For Cr4AlCuS8 (F-43m), the volume per atom is to be brought to 17.628 Å³ within 0.010 Å³ by choosing the strain along [111] under uniaxial stress. Runs use SevenNet-0 in SevenNet. The choice is restricted to -1, 0, +1 and +2 %.

The search begins at +2 %, which gives 17.786 Å³. So far the result is too high. It is known that stretching a crystal usually gives it more volume. The search therefore moves to +1 %, which gives 17.723 Å³. The step was in the right direction but fell short. A run at −1 % gives 17.594 Å³. The target lies between the results at −1 % and +1 %, so the next run is at 0 %. It gives 17.659 Å³. No setting meets the tolerance. The target of 17.628 Å³ lies between the results for −1 % and 0 %, which are neighbouring settings, but neither is close enough. The nearer is 0 %, at 17.659 Å³. A straight line between the two results reaches 17.628 Å³ at about −0.5 %.